Among 9 films with (10-10) faces, one with a surface energy of 1.826 J/m² within 0.060 J/m² is searched for. Each candidate is calculated in turn with MACE-MPA-0 using MACE.

The table below lists the mean nearest-neighbour distance of every candidate, as obtained in earlier calculations.

| candidate | crystal structure | film | mean nearest-neighbour distance (Å) |
|---|---|---|---|
| Mn3Ir(10-10) | P6_3/mmc | 8.9 Å | 2.51 |
| InSb(10-10) | wurtzite | 15.9 Å | 2.84 |
| HgTe(10-10) | wurtzite | 15.9 Å | 2.84 |
| PdSb(10-10) | NiAs type | 10.6 Å | 2.72 |
| BP(10-10) | wurtzite | 13.8 Å | 1.93 |
| Pd2Si(10-10) | P-62m | 5.7 Å | 2.42 |
| Cu5W(10-10) | P6_322 | 3.9 Å | 2.47 |
| NiBi(10-10) | NiAs type | 10.9 Å | 2.64 |
| ScAuGe(10-10) | P6_3mc | 3.7 Å | 2.67 |

The choice is guided by a trend seen in earlier results for films with (10-10) faces: as the mean nearest-neighbour distance rises, the surface energy mostly falls.

1. ScAuGe(10-10) is calculated first, giving 1.221 J/m².
2. This is too low, so a crystal with a smaller mean nearest-neighbour distance is taken next: Cu5W(10-10), with 2.47 Å. It gives 1.825 J/m².

This crystal is therefore the one that was sought, and the search ends.